Which of 9 crystals that contain silicon has a maximum zone-centre phonon frequency without LO shift of 488 cm⁻¹, within 8 cm⁻¹? The maximum zone-centre phonon frequency without LO shift is calculated for one candidate at a time. The calculations use r2SCAN in VASP. The mean nearest-neighbour distance of every candidate is known from earlier calculations. Here they are.

\begin{tabular}{lr}
\hline
candidate & mean nearest-neighbour distance (Å) \\
\hline
ZrSi (Cmcm) & 2.5900 \\
TiSi (Pnma) & 2.4771 \\
Ag2HgSiTe3S (Cm) & 2.4603 \\
SiSn (rock salt) & 2.8085 \\
MgSi (Cmcm) & 2.5608 \\
IrSi2 (fluorite) & 2.4593 \\
ZrSi (Cmmm) & 2.7309 \\
FeSi (P2\_13) & 2.2567 \\
Si2GeC (I-42d) & 2.0493 \\
\hline
\end{tabular}

Earlier results for crystals that contain silicon show a trend. Those with a larger mean nearest-neighbour distance mostly have a lower maximum zone-centre phonon frequency without LO shift. This guides the choice.

The first calculation is for ZrSi (Cmmm). It gives a maximum zone-centre phonon frequency without LO shift of 322 cm⁻¹.

The value falls short. So the search moves to a smaller mean nearest-neighbour distance. Next is TiSi, with 2.4771 Å. It yields 465 cm⁻¹.

The last two results define a straight line. That line meets the target at a mean nearest-neighbour distance near 2.4363 Å. So IrSi2 is next, at 2.4593 Å. It yields 314 cm⁻¹.

Against the rule of thumb, IrSi2 moved the result away from the target. The mean nearest-neighbour distance is not the only factor. The search continues. As the result falls short of the target, we turn to a crystal with a smaller mean nearest-neighbour distance, namely FeSi (2.2567 Å), which yields 489 cm⁻¹.

This is the crystal we were looking for.